**Finding the thickness of a film with (111) faces that gives Co (fcc) the mean nearest-neighbour distance we want**

At what thickness of a film with (111) faces does the mean nearest-neighbour distance of Co (fcc) reach 2.4182 Å, to within 0.0030 Å? In this example we answer that question with PBEsol calculations in Quantum ESPRESSO. Each calculation has to use one of the settings listed here: 4, 8, 12 and 16 Å.

The first run, at 8 Å, gives 2.3946 Å. The value is too low, but with only one run we do not yet know which direction to take. A second run at 12 Å gives 2.4105 Å. We are getting closer, but not yet there. Going further, to 16 Å, gives 2.4178 Å. The result is close enough to the target value of 2.4182 Å, so no further runs are needed.